At what biaxial strain in the (001) plane does the density of SnSiO4 (Pc) reach 3.24 g/cm³, within 0.01 g/cm³? We answer this with PET-OMAD-S calculations in UPET. We can carry out calculations at 0, +1.5, +3 and +4.5 %, and at no other settings.

We started at 0 %, which gives 3.39 g/cm³. So far the result is too high, and stretching a crystal usually lowers its density. That points to +1.5 %, which gives 3.31 g/cm³. The last two points, joined by a straight line, meet the target at about +2.8 %. We used +3 %, the nearest setting, which gives 3.24 g/cm³. That falls within the tolerance, which ends the search after three runs.